In search of the right biaxial strain in its plane: the electron affinity of Bi2Te3 (single layer)

At which biaxial strain in its plane does the electron affinity of Bi2Te3 (single layer) come to 4.8 eV, within 0.1 eV? I tried to answer this with PBE calculations in VASP. The settings available to me were limited to -1, 0, +1 and +2 %.

I started at 0 % and got 4.5 eV. Too low, but a single run does not show which way the value moves. A second run at +1 % gives 4.6 eV. The last step helped but was not enough. Going on to +2 %, I obtained 4.8 eV. So +2 % does it, giving 4.8 eV. The search needed three runs.